Here the share of Ni replaced by Pt is varied until the calculated longitudinal speed of sound of Co4Ni3Cu5 (Pmm2) lies within 0.1 km/s of 5.0 km/s. All runs use PET-OMat-S in UPET. Calculations are limited to a fixed set of settings, namely 0, 33.3, 66.7 and 100 %.

At 100 %, the starting point, the result is 4.5 km/s. With the starting setting at the edge of what is available and its result below the target, the search can only proceed in one direction. It moves to 66.7 %, where the calculation returns 4.7 km/s. The direction of the last step was right but its size was too small, so 33.3 % is tried next and gives 5.0 km/s. This result lies within the tolerance around the target of 5.0 km/s, so the search stops here after three runs.